We search 9 crystals of space group Pnma for a volume per atom of 32.475 Å³, within 0.200 Å³. One candidate is calculated at a time, with PBE+D3(BJ) in CP2K 2026.2. Candidates and their known mean atomic mass:

```json
[
  {"candidate": "SrSnS3", "mean atomic mass (u)": 60.5},
  {"candidate": "SrInSn", "mean atomic mass (u)": 107.0},
  {"candidate": "SrInGe", "mean atomic mass (u)": 91.7},
  {"candidate": "BaCl2", "mean atomic mass (u)": 69.4},
  {"candidate": "Cs3LiGe4", "mean atomic mass (u)": 87.0},
  {"candidate": "Ca2Si", "mean atomic mass (u)": 36.1},
  {"candidate": "Ca2Cu", "mean atomic mass (u)": 47.9},
  {"candidate": "Rb3LiGe4", "mean atomic mass (u)": 69.2},
  {"candidate": "K3LiGe4", "mean atomic mass (u)": 51.8}
]
```

For crystals of space group Pnma, earlier results link the two properties. Those with a higher mean atomic mass mostly have a larger volume per atom. The next candidate is chosen on this basis.

The first candidate is K3LiGe4. Its volume per atom comes out as 28.444 Å³. Too low. We pick a candidate with a higher mean atomic mass, Cs3LiGe4 (87.0 u). The result is 34.878 Å³. A linear estimate from the last two results gives a mean atomic mass of about 73.9 u. The closest remaining candidate is BaCl2, at 69.4 u. The result is 29.922 Å³. No crystal was found. The mean atomic mass of the wanted crystal is expected to lie between 69.4 u and 87.0 u, given the results and the rule that guided the search. None of the remaining candidates falls there. The nearest value came from Cs3LiGe4: 34.878 Å³. The search used three runs in total.